Finding the share of N replaced by P at which BN (wurtzite) reaches a target lattice parameter c

Question: what share of N replaced by P gives BN (wurtzite) a lattice parameter c of 4.9085 Å, within 0.0600 Å? The runs below use GFN1-xTB as implemented in tblite. The settings I can compute are limited to 0, 37.5, 50, 75 and 100 %.

Starting at 37.5 %, I get 4.6559 Å. This is too low. A single run does not tell me the direction, so I add a run at 50 % and get 4.7900 Å. That moved toward the target without reaching it. The next run is further on, at 100 %, and gives 5.3362 Å. With the target between the values at 50 % and 100 %, I choose 75 % next. The result is 5.0651 Å. The search ends without a match. Results for 50 % and 75 %, adjacent settings, fall on either side of 4.9085 Å, and both are outside the tolerance. 50 % comes closest at 4.7900 Å. Interpolating linearly between them, I estimate the target setting at about 61 %.

The table below lists every run described above, in the order I made them.

| share replaced (%) | c (Å) |
|---|---|
| 37.5 | 4.6559 |
| 50 | 4.7900 |
| 100 | 5.3362 |
| 75 | 5.0651 |